## Pressure as a means of setting the mean nearest-neighbour distance of ReMoSe4 (P-6m2)

For ReMoSe4 (P-6m2), the question is which pressure brings the mean nearest-neighbour distance to 2.5227 Å, within 0.0009 Å. This is answered by calculations with PBE+D3(BJ) in VASP. Runs are limited to 0, 1.5, 3, 4.5 and 6 GPa, and no intermediate settings are available.

The initial calculation at 0 GPa yields 2.5269 Å. Physically, pressure usually brings the atoms closer together. As the value so far is too high, the next run was made with 1.5 GPa, which yields 2.5221 Å.

The deviation from the target is now within the tolerance. In all, two runs were made. Between the runs, the value 2.5227 Å itself would correspond to roughly 1.31 GPa.